## Progress on matching a set minimum direct gap among crystals of space group P3m1

Our aim was to identify, among 8 crystals of space group P3m1, a crystal with a minimum direct gap of 1.405 eV to within 0.040 eV. Each candidate's minimum direct gap was calculated in turn with PBEsol+D3(BJ) in GPAW 26.7.0. The geometries entering these calculations come from an earlier relaxation with PBEsol.

The mean atomic mass of every candidate is already known and is listed in the table below.

| candidate | mean atomic mass (u) |
|---|---|
| MgZn2Te3 | 89.6 |
| MgZn2Se3 | 65.3 |
| Ga2AsP | 61.3 |
| SiC | 20.0 |
| AlGa2N3 | 34.7 |
| AuSbO2 | 87.7 |
| MgZn2S3 | 41.9 |
| MgCdSeS | 61.9 |

Within crystals of space group P3m1, earlier results show the mean atomic mass and the minimum direct gap moving in opposite directions for the most part, with a higher mean atomic mass mostly meaning a smaller minimum direct gap, and this informed the order of the search. We began with AlGa2N3 and obtained a minimum direct gap of 2.405 eV. Since the value lay above the target, the next candidate was MgZn2Se3, which has a higher mean atomic mass of 65.3 u, and its calculation returned 1.439 eV. With this result the sought crystal had been found, and no further candidates were examined.